Our task is to find the biaxial strain in the (0001) plane at which ZnS (wurtzite) has a volume per atom of 19.95 Å³, within 0.02 Å³. We shall do this by running PET-OMat-S calculations in UPET. Each calculation has to use one of the settings listed here: -1.5, -1, -0.5 and 0 %.

Starting at 0 %, we obtain 20.23 Å³. So far the value is too high. Since stretching a crystal usually gives it more volume, the next setting to try is −0.5 %, which gives 20.08 Å³. The last two runs define a straight line, which crosses the target near −0.93 %. The closest setting on offer is −1 %. It gives 19.94 Å³. The result is close enough to the target value of 19.95 Å³, so no further runs are needed.